Search among crystals of space group Pm that contain sulfur for a given minimum direct gap

The search covers 9 crystals of space group Pm that contain sulfur and looks for a minimum direct gap of 0.75 eV within 0.03 eV. Each candidate is calculated in turn with LDA in PySCF 2.15.1. The structures were relaxed beforehand with r2SCAN+D3(BJ). The following table gives the mean atomic mass of every candidate, known in advance.

| candidate | mean atomic mass (u) |
|---|---|
| ZrPtSe2S2 | 84.7 |
| Mo2TeSe2S | 84.9 |
| W4Se3S5 | 94.4 |
| ZrSeS2 | 58.6 |
| ZrHfSn2S8 | 63.6 |
| W2SeS3 | 90.5 |
| As3PS6 | 44.8 |
| W2Mo2Se7S | 95.4 |
| ZrTiS6 | 41.4 |

The choice is guided by earlier results for crystals of space group Pm that contain sulfur: a higher mean atomic mass there mostly comes with a larger minimum direct gap.

Run 1: W2SeS3, giving 1.63 eV.

Next, with a lower mean atomic mass: ZrTiS6 (41.4 u), giving 0.52 eV.

The result lies below the target, so the search moves to a higher mean atomic mass. ZrSeS2, at 58.6 u, gives 0.75 eV.

This crystal is the match, found after three runs.